The biaxial strain in the (110) plane is varied until the in-plane stress of NaTaSO2 (P4/mmm) lies within 0.5 GPa of 4.7 GPa. The in-plane stress is obtained with r2SCAN in VASP. Only the settings -2, -1, +1 and +2 % are available for calculation.

The search starts at -1 %, which gives -2.8 GPa. The search has so far given a value that is too low. We used the fact that more stretching needs more tensile stress to choose the next setting. That setting is +1 %. The result is 2.5 GPa. From a straight line through the last two results, the target lies at about +1.8 %. The next run is at +2 % and gives 4.9 GPa. The target is met within the tolerance. The search ends with this run.